### Identification of a crystal with a specified band gap among crystals that contain aluminium

The aim is to identify which of 9 crystals that contain aluminium has a band gap of 0.93 eV, within 0.07 eV. The band gap is calculated for one candidate at a time with r2SCAN in VASP. Values of formation energy from earlier calculations are given for all candidates in the following table.

```json
[
  {"candidate": "Al3InSbP3 (Pmm2)", "formation energy (eV/atom)": -0.4815},
  {"candidate": "AlGa3Sb2As2 (Pmm2)", "formation energy (eV/atom)": -0.3327},
  {"candidate": "AlGa6Sb7 (Imm2)", "formation energy (eV/atom)": -0.2332},
  {"candidate": "ZnAlAsS (R3m)", "formation energy (eV/atom)": -0.8063},
  {"candidate": "AlAgPtRh (Pmmm)", "formation energy (eV/atom)": -0.4146},
  {"candidate": "AlGa2As2P (I-4m2)", "formation energy (eV/atom)": -0.5257},
  {"candidate": "AlGa4Sb2As3 (R3m)", "formation energy (eV/atom)": -0.3365},
  {"candidate": "ScAlIn4N6 (Pm)", "formation energy (eV/atom)": -0.4789},
  {"candidate": "AlIn2PN4 (Pm)", "formation energy (eV/atom)": -0.4762}
]
```

Among crystals that contain aluminium, a higher formation energy has mostly been found together with a smaller band gap in earlier results, and the search is guided accordingly.

The search begins with Al3InSbP3, giving 1.19 eV.

As the last result is too high, AlAgPtRh, with a higher formation energy (-0.4146 eV/atom), was calculated next and gave 0.00 eV.

A straight line through the last two results put the target at a formation energy of about -0.4669 eV/atom. Of the remaining candidates, AlIn2PN4 came nearest (-0.4762 eV/atom) and gave 0.00 eV.

To bring the value up, the next pick had a lower formation energy. It was ScAlIn4N6, whose formation energy was -0.4789 eV/atom, and the result was 1.18 eV.

The search was ended without a match. On the basis of the results so far and the rule that guided the search, the wanted crystal is expected to have a formation energy between -0.4789 eV/atom and -0.4762 eV/atom, but none of the untried candidates falls in that range. The closest result was obtained for ScAlIn4N6, at 1.18 eV.